At which strain along [1-100] under uniaxial stress does the volume per atom of AlBP2 (P3m1) reach 15.61 Å³, within 0.03 Å³? Calculations with PBEsol in ABINIT are used to answer this question. Within this study, a crystal can be computed at -3, -1.5, 0, +1.5 and +3 % only.

A first calculation at 0 % yields 15.77 Å³. It is well established that stretching a crystal usually gives it more volume. As the current result was too high, the setting -3 % was the sensible next choice, and it returned 15.47 Å³. The two latest results, joined by a straight line, suggest about -1.6 %. At -1.5 %, the closest available value, the calculation gives 15.62 Å³. With 15.62 Å³ at -1.5 %, the target of 15.61 Å³ is reached, and three runs have been made in total.